The question is which of 11 crystals of three elements has an effective hole mass equal to 2.11 mₑ to within 0.05 mₑ. Candidates are calculated one after another with r2SCAN, using VASP. Earlier calculations give the following values of minimum direct gap for the candidates.

| candidate | structure | minimum direct gap (eV) |
|---|---|---|
| PbAs2O6 | P-31m | 3.322 |
| ZnSnP2 | I-42d | 1.268 |
| ZrPbN2 | P4/nmm | 0.993 |
| LiAg7O4 | R-3m | 0.670 |
| RbGeBr3 | cubic perovskite | 0.568 |
| AlInSe3 | R-3 | 0.873 |
| Sr3P2O8 | R-3m | 6.583 |
| Al3InP4 | Amm2 | 1.800 |
| AlInS3 | Cm | 2.179 |
| GaIn3H12 | R-3m | 2.322 |
| LiAsSe2 | C2/m | 0.491 |

Earlier results for crystals of three elements show that those with a larger minimum direct gap mostly have a larger effective hole mass. This guides the choice of candidates. The search begins with GaIn3H12, which gives 0.39 mₑ. The value is too low. Sr3P2O8, with its larger minimum direct gap of 6.583 eV, is calculated next and yields 2.09 mₑ. This is the crystal that was looked for. No further candidates are examined.